Which pressure brings the volume per atom of LaLuMgO4 (I4mm) to 12.214 Å³ within 0.030 Å³? Runs with MACE-MPA-0 in MACE answer this. We can only run the calculations at 0, 1.5, 3, 4.5 and 6 GPa.

A first calculation at 0 GPa returns 12.729 Å³. The current value is too high, and pressure lowers the volume per atom. We therefore try 3 GPa and get 12.455 Å³.

A straight line through the last two points gives about 5.6 GPa. The nearest available setting is 6 GPa. It yields 12.213 Å³. That is close enough to 12.214 Å³. The search stops after three runs.

The runs appear below in the order in which they were done.

| pressure (GPa) | volume per atom (Å³) |
|---|---|
| 0 | 12.729 |
| 3 | 12.455 |
| 6 | 12.213 |